The aim is to find, among 8 crystals that contain aluminium, a crystal whose mean nearest-neighbour distance equals 2.669 Å to within 0.030 Å. Candidates are evaluated successively by PET-OMat-S calculations with UPET. For every candidate, the mean atomic mass is available beforehand and is summarized in the table.

| candidate | mean atomic mass (u) |
|---|---|
| Al6Co2Ni3Cu (Pmm2) | 43.28 |
| Al3Co2Rh (P4/mmm) | 50.29 |
| Al2O3 (Pbcn) | 20.39 |
| ZrHfAl2Ni2 (Amm2) | 73.51 |
| AlB2PN2 (Cm) | 17.93 |
| AlGaBi2 (P3m1) | 128.67 |
| AlGa4As5 (R3m) | 68.05 |
| YAlN2 (C2) | 35.98 |

Within crystals that contain aluminium, a higher mean atomic mass has mostly been found together with a larger mean nearest-neighbour distance in previous results, and this observation informs which candidate is examined next.

Calculation of the mean nearest-neighbour distance of Al6Co2Ni3Cu, the first candidate, gives 2.479 Å. With the result too low, AlGa4As5 is selected for its higher mean atomic mass (68.05 u). Its calculated value is 2.489 Å. The result being too low, the search proceeds to ZrHfAl2Ni2, whose mean atomic mass of 73.51 u is higher. It returns 2.571 Å. This result is too low, so a crystal with a higher mean atomic mass is chosen next: AlGaBi2, with a mean atomic mass of 128.67 u. It gives 2.796 Å. After four runs, no crystal satisfying the criterion was identified. The closest result is 2.571 Å for ZrHfAl2Ni2. According to the guiding rule and the data collected, the sought crystal should exhibit a mean atomic mass between 73.51 u and 128.67 u, and none of the candidates not yet examined lies there.